We search 8 hafnium vacancies in crystals that contain carbon for one with a defect formation energy of 7.0 eV, within 0.1 eV, and calculate each candidate in turn with PBE in GPAW. Earlier calculations give the outward shift of the neighbours for every candidate, as the following table shows.

| candidate | crystal structure | defect | mean outward shift of neighbours (Å) |
|---|---|---|---|
| Hf3TiC4 | R-3m | Hf vacancy (site 1 of 2), cell of 31 atoms | 0.079 |
| HfTa2C3 | P-3m1 | Hf vacancy, cell of 23 atoms | 0.055 |
| HfC | P6_3mc | Hf vacancy (site 1 of 2), cell of 31 atoms | 0.149 |
| ZrHf3C4 | R-3m | Hf vacancy (site 1 of 2), cell of 31 atoms | 0.091 |
| HfTiC2 | R-3m | Hf vacancy, cell of 27 atoms | 0.070 |
| HfMoC | Pnma | Hf vacancy, cell of 23 atoms | -0.022 |
| HfNbC2 | Pmmn | Hf vacancy, cell of 31 atoms | 0.064 |
| HfSiC2 | R3m | Hf vacancy, cell of 27 atoms | 0.005 |

Among hafnium vacancies in crystals that contain carbon, a larger outward shift of the neighbours mostly goes with a higher defect formation energy, according to earlier results. This guides which candidate we try. Our first calculation, for the Hf vacancy in HfTiC2, yields 8.7 eV. Since the value is too high, we try the Hf vacancy in HfSiC2, which has a smaller outward shift of the neighbours (0.005 Å). It gives 7.0 eV. The search therefore ends with this crystal as the one we are looking for.